We sought the biaxial strain in the (0001) plane at which the mean nearest-neighbour distance of MoP (NiAs type) reaches 2.446 Å, within 0.001 Å, using LDA calculations in CP2K 2026.2. The accessible settings are restricted to 0, +1, +2 and +3 %.

At 0 %, the first calculation gave 2.431 Å. So far the result is too low. It is known that stretching a crystal usually moves its atoms apart. The search therefore moves to +1 %. There the value is 2.438 Å. A linear estimate from the last two runs places the target near +2.1 %. We used the nearest available setting, +2 %, and obtained 2.446 Å. This lies within the tolerance of the target value. No further runs are needed.